This search uses r2SCAN+rVV10 in VASP to find the biaxial strain in the (001) plane at which ZrHfO4 (P-4m2) reaches a minimum direct gap of 4.934 eV within 0.020 eV. Keep in mind that a different method, PBE, was used to relax the crystal structures before these calculations were done. Keep in mind that the search is limited to the settings -1, 0, +1 and +2 %, because runs can only be carried out at these.

To start, we try +1 %, which gives 4.701 eV. The value is too low so far. Since one result says nothing about the direction, we try a second setting, 0 %, and obtain 4.851 eV. A straight line through the last two runs reaches the target at about -0.6 %. The nearest available setting is -1 %, which gives 4.922 eV. This result meets the target within the tolerance, so we stopped the search at this point.